Tuning the mean nearest-neighbour distance of GaAs (wurtzite) through the strain along [0001] under uniaxial stress

The task was to set the strain along [0001] under uniaxial stress so that GaAs (wurtzite) had a mean nearest-neighbour distance of 2.467 Å, within 0.001 Å. Calculations with PBEsol in GPAW 26.7.0 answered it. The answer had to come from runs at 0, +1.2, +2.4 and +3.6 %. Those were the only settings allowed.

The first run was at 0 %. It gave 2.461 Å. The current value was too low. The next step followed from the fact that stretching a crystal usually moves its atoms apart. We chose +1.2 %. It gave 2.464 Å. Fitting a straight line to the last two points gave about +2.4 %. At +2.4 %, the nearest available setting, the value was 2.467 Å. The target was 2.467 Å, and this result fell within the tolerance. The search ended.